The task is to find the shear strain between [110] and [001] at which La3AlC (Pm-3m) has a mean nearest-neighbour distance of 2.7690 Å, to within 0.0005 Å. Calculations with PBEsol, run in VASP, are used for this. For this question, the available settings are 0, +1.2, +2.4 and +3.6 % only.

We begin at 0 %, which yields 2.7783 Å.

An extreme setting was used first, and the value it produced is above the target. Because no setting lies further out, the search proceeds inward to +2.4 %, which gives 2.7723 Å.

A linear estimate gives about +3.7 %. The next run uses the nearest available setting, +3.6 %, and yields 2.7693 Å.

The target is reached within the tolerance after three runs, and the search ends here.

For reference, the runs described so far are listed below in chronological order.

<table>
<tr><th>strain (%)</th><th>mean nearest-neighbour distance (Å)</th></tr>
<tr><td>0</td><td>2.7783</td></tr>
<tr><td>2.4</td><td>2.7723</td></tr>
<tr><td>3.6</td><td>2.7693</td></tr>
</table>